Dependence of the energy above the bulk of MoTeSe (R3m) on the number of layers

A search was made for the number of layers at which the energy above the bulk of MoTeSe (R3m) equals 0.71 J/m² to within 0.01 J/m², using PBE+D3(BJ) as implemented in GPAW. Calculations are available only at 1, 2, 3 and 5 layers, so the search is confined to these settings.

Starting at 2 layers, the calculation gives 0.64 J/m². The result lies below the target. To find out which way to go, a further run at 3 layers was performed, which gives 0.67 J/m². Continuing in the same direction, the calculation at 5 layers gives 0.70 J/m². This is close enough to the target of 0.71 J/m², and the search ended after three runs.